Dependence of the mean nearest-neighbour distance of Lu (hcp) on pressure, with a search for a set value

Calculations with PBEsol in VASP 6.6.1 serve to establish the pressure at which Lu (hcp) attains a mean nearest-neighbour distance of 3.334 Å, within 0.002 Å. The available runs are restricted to the settings 0, 0.5, 1 and 1.5 GPa.

A first calculation at 0.5 GPa gives 3.324 Å. The last value was too low. Because pressure usually brings the atoms closer together, the search continued at 0 GPa, where the value is 3.335 Å. The result agrees with the target of 3.334 Å within the tolerance, so no further run is needed.